This search looked for the biaxial strain in the (001) plane that gave AlGa2P3 (I-4m2) a density of 3.329 g/cm³, within 0.004 g/cm³. The density was calculated with GFN1-xTB, using tblite. Runs were possible only at the settings -2.4, -1.6, -0.8 and 0 %, so the calculations were limited to these values.

At -1.6 %, the first calculation gave 3.301 g/cm³. At this point the value was too low. From physics, stretching a crystal usually lowers its density. Following this, -2.4 % was run next and gave 3.330 g/cm³. This was within the tolerance of the target, so the search ended.